Using VASP at the PBEsol level, we search for the strain along [0001] under uniaxial stress at which the transverse strain of Co2Ir (CdI2 type) equals −0.28 % within 0.04 %. The set of settings at which runs were possible comprises -2.4, -1.2, +1.2 and +2.4 % and no others.

A first calculation is made at +1.2 %, giving −0.21 %.

The value obtained so far is too high. Since a crystal that is stretched in one direction usually shrinks across it, the next run used +2.4 %, which gave −0.40 %.

The target of −0.28 % lies between the results for +1.2 % and +2.4 %, which are neighbouring settings, but neither result falls within the tolerance. The closer of the two is +1.2 %, at −0.21 %. Linear interpolation between them reaches the target at approximately +1.6 %.